At which biaxial strain in the (111) plane does the volume per atom of Ba2YNbO6 (Fm-3m) reach 15.8 Å³, within 0.1 Å³? Calculations with rev-vdW-DF2 in CP2K answer this. For this question the available settings are -2, -1, 0, +1 and +2 %, and the answer must be drawn from among them.

At -1 %, the starting point, the result is 15.2 Å³. It helps here to recall that stretching a crystal usually gives it more volume. The value obtained so far is too low, so the next run uses +1 %, on the side this indicates, and yields 15.6 Å³. A linear estimate from the last two runs places the target near +2.0 %. We take the nearest available setting, +2 %, and obtain 15.8 Å³. That is within the tolerance, and the search stops here.